One candidate at a time, LDA calculations in CP2K give the formation energy of 10 crystals of space group Cmmm, with the aim of reaching -2.47 eV/atom within 0.07 eV/atom. Values of the mean nearest-neighbour distance for all candidates come from earlier calculations and are shown here.

```
candidate,mean nearest-neighbour distance (Å)
ZnCdO2,1.999
SiPbN2F2,1.885
RbKAl2Cl8,2.480
Mg2SnPbS4,2.740
SiGeO4,1.792
GeSnO4,1.905
ZrMo3N4,2.135
TiSiO4,1.810
TiGeO4,1.890
TiSnO4,1.961
```

For crystals of space group Cmmm, earlier results indicate that the mean nearest-neighbour distance and the formation energy tend to rise together: a larger mean nearest-neighbour distance mostly means a higher formation energy. The choice of candidates follows this.

1. The first result is that of RbKAl2Cl8: -1.87 eV/atom.
2. This is too high, so a crystal with a smaller mean nearest-neighbour distance is next: ZrMo3N4, whose mean nearest-neighbour distance is 2.135 Å. It gives -0.93 eV/atom.
3. The result for ZrMo3N4 moved away from the target, against the rule of thumb, so the mean nearest-neighbour distance is not all that counts. The search continues. With the value too high, a candidate with a smaller mean nearest-neighbour distance follows. SiGeO4, whose mean nearest-neighbour distance is 1.792 Å, gives -2.51 eV/atom.

The crystal therefore meets the condition, and no further candidates need to be checked.